For BaTiO3 (R3m), we searched for the biaxial strain in the (0001) plane that brings the minimum direct gap to 4.567 eV, allowing a deviation of 0.020 eV, using G0W0@PBE as implemented in VASP. All structures were taken from an earlier relaxation with PBE. Runs are available at -1.6, -0.8, 0 and +0.8 % and at no other settings.

Our first calculation was done at 0 %. It yields 4.653 eV.

Since the result is too high and one run alone does not show the direction, a second run followed at -1.6 %. It yields 4.436 eV.

From a straight line through the last pair of results, the target should be reached near -0.63 %. The nearest setting available to us is -0.8 %, and it yields 4.559 eV.

This is close enough to 4.567 eV to satisfy the tolerance, and the search stops at this point.

We list the complete sequence of runs below, from first to last.

```
strain (%)	minimum direct gap (eV)
0	4.653
-1.6	4.436
-0.8	4.559
```